We search 10 sheets that contain niobium for a work function of 5.664 eV within 0.030 eV. The work function of each candidate is calculated separately with rev-vdW-DF2 in CP2K.

For each candidate, the mean nearest-neighbour distance has been calculated before. These values are summarised in the table that follows.

```
candidate,form,mean nearest-neighbour distance (Å)
Nb2PdSe6,single layer,2.55
NbWTe4,single layer,2.77
TaNbSe2S2,single layer,2.51
Nb2WMoSe8,single layer,2.57
NbWTe3S,single layer,2.62
HfNbS4,single layer,2.50
NbMoTe4,single layer,2.80
NbMoSe4,single layer,2.58
NbSe2,"parallel, Se over Se",2.62
Nb2PdS6,single layer,2.42
```

Among sheets that contain niobium, a larger mean nearest-neighbour distance mostly goes with a smaller work function. This is known from earlier results. We use it to choose the next candidate.

The search starts with Nb2PdSe6, which gives 5.318 eV. The value lies below the target. The next choice is Nb2PdS6, with a smaller mean nearest-neighbour distance of 2.42 Å. It gives 5.821 eV. Drawing a straight line through the last two results gives a mean nearest-neighbour distance near 2.46 Å. HfNbS4, with a mean nearest-neighbour distance of 2.50 Å, is the nearest candidate left and yields 5.682 eV. This value is within the tolerance. The search ends with this crystal, after three runs.